Calculations with AM05 in Elk are used to find the biaxial strain in the (001) plane that brings the minimum direct gap of C (diamond) to 5.44 eV, within 0.01 eV. All structures come from an earlier relaxation with PBEsol. Calculations are available only at the following settings: -2.25, -1.5, -0.75 and 0 %.

Starting at −0.75 %, the value comes out as 5.50 eV.
The result lies above the target, and one run cannot show which way to move. The run at −2.25 % gives 5.40 eV.
A straight line through the last two runs reaches the target at about −1.65 %. The nearest available setting, −1.5 %, gives 5.45 eV.
The result meets the target of 5.44 eV within the tolerance, so no further run is needed. The search took three runs.